Screening of crystals of space group P2/c for a target lattice parameter c

Sought: a crystal, out of 11 crystals of space group P2/c, whose lattice parameter c is within 0.0600 Å of 5.1256 Å. Method: SevenNet-l3i5+D3(BJ). Program: SevenNet. One candidate per run.

Known mean atomic mass of the candidates:

```
candidate  mean atomic mass (u)
Hf2N2O                     80.2
TaBi2SbO8                  70.7
TaVBi2O8                   64.8
HfCl4                      64.1
ZrHfO4                     55.6
TaBi2PO8                   63.2
HfGeO4                     52.5
ZrBr4                      82.2
ZnWO4                      52.2
ScTaO4                     48.3
TaBi2AsO8                  66.8
```

Trend for crystals of space group P2/c from earlier results: higher mean atomic mass, mostly larger lattice parameter c. The search follows this trend.

Run 1: TaBi2SbO8, lattice parameter c 6.2701 Å. This is too high, so a crystal with a lower mean atomic mass is next: HfGeO4, with a mean atomic mass of 52.5 u. It gives 5.6474 Å. The value is above the target. The next candidate, ScTaO4, has a lower mean atomic mass (48.3 u) and gives 5.1331 Å. This meets the target within the tolerance, and the search among the crystals ends here.